# Search over pressure for the target minimum direct gap of Si3Ge (R3m)

At which pressure does the minimum direct gap of Si3Ge (R3m) reach 1.846 eV, within 0.008 eV? We answer this with G0W0@PBE calculations in VASP. A relaxation with PBEsol precedes these calculations and supplies the crystal structures. For this question, the workflow performs runs at 0, 1, 2, 3 and 4 GPa and at no intermediate setting.

The search begins at 0 GPa, with a result of 1.763 eV.

An extreme setting gives the first value, and that value is too low. The search therefore continues on the one remaining side with 2 GPa, which returns 1.847 eV.

The result matches the target of 1.846 eV within the tolerance, and the search stops after two runs.